**Search for a target density among crystals of space group Cmcm that contain oxygen**

The aim is a crystal among 12 crystals of space group Cmcm that contain oxygen whose density is 7.1 g/cm³, within 0.1 g/cm³. The density is obtained with MACE-MPA-0 in MACE for one candidate after another.

Known values of the mean atomic mass for all candidates are given below.

| candidate | mean atomic mass (u) |
|---|---|
| Ti2As2O | 52.3 |
| MgHf2O5 | 57.7 |
| LaY2TaO7 | 55.4 |
| CaNiO2 | 32.7 |
| MgBi2O5 | 65.3 |
| La2PbO4 | 78.4 |
| CdSn2O5 | 53.7 |
| MgTeO4 | 36.0 |
| RbClO4 | 30.8 |
| SrBeO2 | 32.2 |
| CaRhO3 | 38.2 |
| CsCuO | 70.8 |

Among crystals of space group Cmcm that contain oxygen, a higher mean atomic mass has mostly gone with a higher density in earlier results. The search uses this to pick the next candidate.

First, MgTeO4 is calculated: 4.3 g/cm³. The target lies above this value, so MgBi2O5, at a higher mean atomic mass of 65.3 u, is calculated next: 6.7 g/cm³. A linear estimate from the last two results gives a mean atomic mass of about 70.2 u. Of the remaining candidates, CsCuO (70.8 u) is closest. It yields 4.5 g/cm³. The result for CsCuO moved away from the target, against the rule of thumb. So the mean atomic mass is not all that counts, and the search goes on. Since the value is below the target, La2PbO4 is chosen for its higher mean atomic mass of 78.4 u. Its result is 7.1 g/cm³. The crystal matches the target of 7.1 g/cm³. The search ends after four runs.